Here 16 crystals that contain gallium are checked one at a time for a minimum direct gap of 3.5 eV, to within 0.2 eV, using rSCAN in VASP. The structures come from an earlier relaxation with PBE.

For guidance, here is the known mean atomic mass of each candidate.

| candidate | mean atomic mass (u) |
|---|---|
| AlGaO3 (R32) | 28.9 |
| AlGaSbP (R3m) | 62.4 |
| LaYGa2O6 (P4/mmm) | 46.3 |
| Ga2In2SiO8 (C2/m) | 40.4 |
| GaAgSbCl (R3m) | 83.7 |
| ScGaN2 (P3m1) | 35.7 |
| LaGa2BiO6 (P4/mmm) | 58.3 |
| ScGaO3 (P6_3/mmc) | 32.5 |
| AlGaIn2As4 (R3m) | 78.3 |
| GaIn2P3 (C222_1) | 65.4 |
| AlGa2Sb2As (Imm2) | 80.8 |
| AlGa2Sb2P (Imm2) | 73.5 |
| ScAlGaN3 (Imm2) | 30.6 |
| CaGa2Si2O8 (P-3c1) | 28.0 |
| YGa2InN4 (Pmm2) | 49.9 |
| GaAlSb2 (Cm) | 85.1 |

For crystals that contain gallium, the mean atomic mass and the minimum direct gap have mostly moved in opposite directions in earlier results. So we pick candidates with that in mind. Candidate one is GaIn2P3, which gives 1.1 eV. The result is too low. We move to ScGaO3, whose mean atomic mass is lower at 32.5 u, and get 3.4 eV. That matches 3.5 eV within the tolerance, so this is our crystal.